### Finding the pressure that gives Sr2ZrNbO6 (P4/mmm) a set lattice parameter a

At which pressure would the lattice parameter a of Sr2ZrNbO6 (P4/mmm) come to 3.968 Å, within 0.005 Å? We answered this with PBEsol runs in GPAW 26.7.0. The search was limited to the settings for which runs were possible, namely 0, 5, 10 and 15 GPa.

The search began at 0 GPa, with a result of 4.066 Å. The result so far was too high. It is known that pressure usually shortens the lattice parameters, so 5 GPa was chosen next and gave 4.030 Å. A straight line through the last two runs reached the target at about 13.6 GPa. The nearest available setting was 15 GPa, which gave 3.968 Å. This met the target of 3.968 Å within the tolerance after three runs in total.